Finding the share of N replaced by C that gives Ge3N4 (I-43d) a target lattice parameter a

The aim is to find the share of N replaced by C at which Ge3N4 (I-43d) has a lattice parameter a of 6.7975 Å to within 0.0030 Å, using r2SCAN+D3(BJ) in the unnamed code. We can carry out calculations at 0, 3.12, 6.25 and 12.5 %, and at no other settings.

A first calculation at 12.5 % yields 6.8393 Å. Starting from an extreme setting gave a value above the target. That leaves only the settings on one side, and 3.12 % comes next, at 6.7990 Å. That meets the tolerance, and the search finishes after two runs.